## Finding a crystal with a target transverse speed of sound among crystals that contain sodium

We search among 10 crystals that contain sodium for a crystal with a transverse speed of sound of 2.70 km/s, within 0.05 km/s. We calculate the transverse speed of sound for one candidate at a time with r2SCAN in GPAW 26.7.0. We list the volume per atom of all candidates, taken from earlier calculations, in the table below.

```
candidate,structure,volume per atom (Å³)
Na3PSe4,I-43m,24.427
NaCuAs,P6_3/mmc,20.287
Cs2NaInCl6,Fm-3m,29.432
NaPt2,cubic Laves,17.714
Rb2NaYCl6,Fm-3m,29.933
NaLiS,P6_3/mmc,17.700
NaPb3,Cu3Au type,29.170
NaGaS2,I-42d,22.934
NaAlCd2Te4,I-42m,34.575
NaSrLiGeS4,I-4,22.338
```

The choice of candidates follows a trend seen in earlier results for crystals that contain sodium. In these, a larger volume per atom usually comes with a lower transverse speed of sound.

1. Our first calculation, for Na3PSe4, gives 1.34 km/s.
2. This is too low, so we turn to a crystal with a smaller volume per atom: NaLiS, with a volume per atom of 17.700 Å³, gives 3.57 km/s.
3. A linear estimate from the last two results places the target near a volume per atom of 20.324 Å³. The nearest remaining candidate, NaCuAs with 20.287 Å³, yields 2.21 km/s.
4. A straight line through the last two results puts the target at a volume per atom of about 19.355 Å³. Of the remaining candidates, NaPt2 comes closest (17.714 Å³) and gives 2.34 km/s.

The search ends here without a match. Taken together with the rule that guides the search, the results so far place the wanted crystal at a volume per atom between 17.700 Å³ and 17.714 Å³, yet none of the untried candidates lies in that range. The closest result is that of NaPt2, with 2.34 km/s.